Problem: at which share of Ge replaced by Bi does the lattice parameter c of Pt3Ge2 (Cmcm) reach 7.9971 Å, within 0.0200 Å? Calculations with PBEsol in GPAW answer this. The set of settings for which results can be obtained is limited to 0, 8.33, 12.5 and 25 %.

At 8.33 %, the first run yields 7.6120 Å.

Too low. To find the direction, a second run follows at 25 %, with the result 7.9944 Å.

The result lies within the tolerance, and the search stops here, after two runs.